Goal: a mean nearest-neighbour distance of 1.8230 Å for SiGeO4 (Cmmm), within 0.0008 Å, by adjusting the biaxial strain in the (001) plane. All runs use SevenNet-l3i5 in SevenNet. Only the following settings can be used for a run: -0.8, 0, +0.8 and +1.6 %.

The run at 0 % comes first and gives 1.8177 Å.

So far the result has been too low. Stretching a crystal usually moves its atoms apart, which is why I chose +1.6 % for the next run. The result was 1.8278 Å.

The straight line through the last two results crosses the target at about +0.84 %. At the nearest setting, +0.8 %, I get 1.8227 Å.

With that, the target is met and no further runs are needed.